The search here runs through 8 crystals of space group Pmmm that contain platinum, looking for a maximum atomic spin moment of 2.803 μB within 0.050 μB. Each candidate is calculated in turn with LDA (VWN), using FLEUR. Structural relaxation was done beforehand, with PBEsol.

Each candidate's density of states near the Fermi level has been calculated before, and the values are listed below.

| candidate | DOS within 0.2 eV of the Fermi level (states/eV per atom) |
|---|---|
| CoNiPt2 | 1.2 |
| CoAgPtRu | 1.6 |
| FeNiPdPt | 1.0 |
| FeNi2Pt | 1.1 |
| Co2NiPt | 1.2 |
| Mn2NiPt | 0.7 |
| FeCoNiPt | 0.8 |
| Fe2NiPt | 0.7 |

For crystals of space group Pmmm that contain platinum, earlier calculations suggest that the maximum atomic spin moment is mostly smaller when the density of states near the Fermi level is higher. The choice of candidates follows that trend. Starting with CoAgPtRu, the calculation gives 1.549 μB. To bring the value up, a crystal with a lower density of states near the Fermi level is chosen: FeNiPdPt, at 1.0 states/eV per atom. It gives 3.079 μB. A straight line through the last two results puts the target at a density of states near the Fermi level of about 1.1 states/eV per atom. Of the candidates left, FeNi2Pt comes nearest (1.1 states/eV per atom), and it gives 2.757 μB. This crystal fits, and the search ends here.